## Selection among crystals of space group P2_1/m by shear modulus

The task is to find, among 10 crystals of space group P2_1/m, one with a shear modulus of 71.56 GPa ± 2.00 GPa. The candidates are calculated one after another with SevenNet-0 in SevenNet.

For each candidate, the table lists the volume per atom obtained in earlier calculations.

| candidate | volume per atom (Å³) |
|---|---|
| WMoO6 | 14.5 |
| Pd2SiGe | 15.8 |
| PdPtSiGe | 16.0 |
| Ni2SiGe | 12.9 |
| TaWMo2N2 | 12.4 |
| Pt2SiGe | 16.3 |
| Ti2CoPtSi2 | 14.0 |
| NbVC | 12.9 |
| Pd4Si3Ge | 15.3 |
| HfTiCu3 | 14.9 |

For crystals of space group P2_1/m, earlier results suggest that a larger volume per atom usually comes with a lower shear modulus, so the choice follows that trend. The first candidate is PdPtSiGe. Its shear modulus comes out as 20.68 GPa. Since the value falls short of the target, we turn to a crystal with a smaller volume per atom, Ni2SiGe (12.9 Å³). Its result is 34.59 GPa. The last value is too low. Choosing a smaller volume per atom leads to TaWMo2N2, with a volume per atom of 12.4 Å³, which gives 72.61 GPa. This matches the target of 71.56 GPa within the tolerance. The crystal sought has been found.